Among 10 crystals of space group R-3, we search for a mean nearest-neighbour distance of 1.957 Å, with a tolerance of 0.010 Å. The mean nearest-neighbour distance is calculated for one candidate after another, with SevenNet-l3i5+D3(BJ) in SevenNet. For each candidate, the mean atomic mass is known in advance. The values are listed here.

| candidate | mean atomic mass (u) |
|---|---|
| Li8PbO6 | 23.91 |
| ZnSnO3 | 46.42 |
| AlGaO3 | 28.94 |
| Al2O3 | 20.39 |
| Ba2Hf7O16 | 71.20 |
| LiNbO3 | 29.57 |
| ZrHf2Se6 | 102.45 |
| In2O3 | 55.53 |
| Li8ZrO6 | 16.18 |
| Li8GeO6 | 14.94 |

Among crystals of space group R-3, a higher mean atomic mass mostly goes with a larger mean nearest-neighbour distance. This is known from earlier results. It guided my choice.

We start with ZrHf2Se6. The result is 2.672 Å. The value is too high, so the next crystal needs a lower mean atomic mass. We try Al2O3 (20.39 u) and get 1.852 Å. The last two results give a linear estimate of about 30.90 u for the mean atomic mass. Among those left, LiNbO3 is nearest, at 29.57 u. It gives 1.950 Å. This is within the tolerance of the target. So this is the crystal we were looking for.